In this protocol the biaxial strain in the (001) plane is varied until the mean nearest-neighbour distance of TiSiC2 (Cm), calculated with PBE in the unnamed code, matches 1.9495 Å within 0.0020 Å. The setup permits computations at -2.4, -1.2, 0, +1.2 and +2.4 %, and no further settings are included in the series.

At 0 %, the starting point of the search, the result is 1.9313 Å. As the current result is too low and stretching a crystal usually moves its atoms apart, the search continues on the side this indicates, with +1.2 %. That run gives 1.9406 Å. Fitting a straight line to the last two results suggests a setting of about +2.3 %. The run at +2.4 %, which is closest to this estimate, gives 1.9485 Å. The target of 1.9495 Å is thus met within the tolerance, which concludes the search.